The shear strain between [001] and [110] is sought at which the mean nearest-neighbour distance of GaSb (zinc blende) reaches 2.657 Å, within 0.001 Å. This is answered by calculations with HSE06 in VASP. Available settings: 0, +1.2, +2.4 and +3.6 %. No other settings can be run.

A first run at +3.6 % gives 2.637 Å. Too low a value was returned by the first run. That run had been made at an extreme setting. For this reason the remaining candidates all lie on one side, and +1.2 % is taken next. The result is 2.650 Å. From a linear estimate, the target is expected near −0.1 %. So 0 % is used, as the closest setting. The result is 2.657 Å. The target of 2.657 Å is therefore reached within the tolerance. The search stops here.